# Finding the share of O replaced by S that gives BPO4 (I-4) the wanted bulk modulus

At which share of O replaced by S does the bulk modulus of BPO4 (I-4) come to 53.7 GPa, within 0.7 GPa? We answer this with PBEsol calculations in VASP 6.6.1. Calculations are only available at the following settings: 25, 50, 75 and 100 %.

The starting point is 100 %, with a result of 39.2 GPa. A first run at the outermost setting gave a value that was too low. The only way to go from there is toward the other end, so we tried 50 % next and got 49.7 GPa. Following a straight line through the last two runs, the target falls at about 31 %. So the next run is at 25 %, the nearest available setting, giving 53.7 GPa. That is within the tolerance, so the search stops here.